Selection by minimum direct gap within crystals of space group R-3m

The aim of this search is to find which of 13 crystals of space group R-3m has a minimum direct gap of 4.22 eV, within 0.10 eV. The minimum direct gap is calculated for one candidate at a time with LAK in VASP 6.6.1. All calculations start from structures that had previously been relaxed with PBEsol. Each candidate's mean atomic mass, known beforehand, is given in the following table.

```
candidate   mean atomic mass (u)
Si3Ge3N8                   29.59
YSc2InN4                   43.71
GaInN2                     53.14
TlBiTe2                   167.14
CdPb3Te4                  155.55
ScIn3Cd2O8                 53.02
Zr2Hf3O10                  58.53
LiAgCl2                    46.43
KLaO2                      52.50
Ca2PI                      59.51
AlGa2In2N5                 46.61
KYO2                       40.00
LaAgO2                     69.69
```

Earlier results for crystals of space group R-3m show that those with a higher mean atomic mass mostly have a smaller minimum direct gap, and this guides the choice of candidates.

The first candidate is TlBiTe2, whose minimum direct gap comes out as 0.62 eV. Since the value falls short of the target, the next candidate was chosen with a lower mean atomic mass. This is KLaO2, at 52.50 u, and the result was 4.26 eV. As this agrees with the target of 4.22 eV, the crystal in question is the one sought, found after two runs.